Matching a target formation energy within crystals that contain zirconium

Using PBEsol in VASP, we compute the formation energy of 12 crystals that contain zirconium one by one until a candidate reaches -1.7443 eV/atom within 0.1000 eV/atom. Earlier calculations give the following values of mean nearest-neighbour distance for the candidates.

```
candidate      structure  mean nearest-neighbour distance (Å)
ZrHf2TiSi4          Pmmm                                 2.69
ZrCuSn2           P4/nmm                                 2.79
Zr2SiGeO8           Cmmm                                 1.88
ZrTiNbN3            Imm2                                 2.16
ZrNiGe2           Pmc2_1                                 2.48
BaSr2CaZr4O12       Imm2                                 2.14
Zr2HfC3             Immm                                 2.32
BaLu2Zr            P-6m2                                 3.27
ZrSiS             P4/nmm                                 2.59
ZrMoSiC              R3m                                 2.29
ZrSi4Ge4SnC2        Pmm2                                 2.19
KLaZrSnO6        P-42_1m                                 2.17
```

In earlier results for crystals that contain zirconium, crystals with a larger mean nearest-neighbour distance mostly show a higher formation energy. The search relies on this trend.

For ZrCuSn2, the first candidate, the calculation gives -0.4005 eV/atom. The value exceeds the target. We therefore choose ZrMoSiC, whose mean nearest-neighbour distance is smaller at 2.29 Å, and obtain -0.4514 eV/atom. This is too high, so we turn to a crystal with a smaller mean nearest-neighbour distance: Zr2SiGeO8, with a mean nearest-neighbour distance of 1.88 Å, gives -2.7675 eV/atom. A linear estimate from the last two results places the target near a mean nearest-neighbour distance of 2.06 Å. The nearest remaining candidate, BaSr2CaZr4O12 with 2.14 Å, yields -3.3564 eV/atom. Against expectation, the result for BaSr2CaZr4O12 is further from the target, so the mean nearest-neighbour distance gives only partial guidance. We keep searching. A larger mean nearest-neighbour distance should raise the result, so we calculate ZrSi4Ge4SnC2, with 2.19 Å, and find 0.2294 eV/atom. To bring the value down, we move to ZrTiNbN3, which has a smaller mean nearest-neighbour distance (2.16 Å). Its result is -1.6928 eV/atom. ZrTiNbN3 gives -1.6928 eV/atom, within the tolerance, so the search stops here after six runs.